# Looking through crystals of space group P-4m2 for a set value of mean nearest-neighbour distance

Runs with PET-OMat-S in UPET are made on 12 crystals of space group P-4m2, one candidate at a time, to find one with a mean nearest-neighbour distance of 2.1069 Å to within 0.0300 Å. The mean atomic mass is available for all the candidates, as follows.

```
candidate	mean atomic mass (u)
Ba3Hf3Al2C2	103
Mn3In2Co3	71
InAuP2	93
Y3V3Tl2C2	85
TaSiGe2	89
Rb2Cd2I3Cl3	88
NaMgCuTe2	73
MgZnTe2	86
B2PN	17
MnFeNi3Cu3	60
Y2O3	45
TiTaO4	49
```

For crystals of space group P-4m2, earlier data show a larger mean nearest-neighbour distance mostly accompanying a higher mean atomic mass. That trend informs which candidate comes next.

1. First up is Rb2Cd2I3Cl3, which gives 3.0070 Å.
2. Above target, hence a candidate with a lower mean atomic mass: B2PN, with 17 u, giving 1.7414 Å.
3. By a linear estimate the target sits at a mean atomic mass of about 38 u, so the next candidate is Y2O3, with 45 u, the nearest of those left. Result: 2.2740 Å.

Search ended with nothing in range. To reach 2.1069 Å, the crystal would need a mean atomic mass somewhere between 17 u and 45 u, judging by the results so far and the rule we have followed. No untried candidate falls there. Best result: 2.2740 Å, for Y2O3.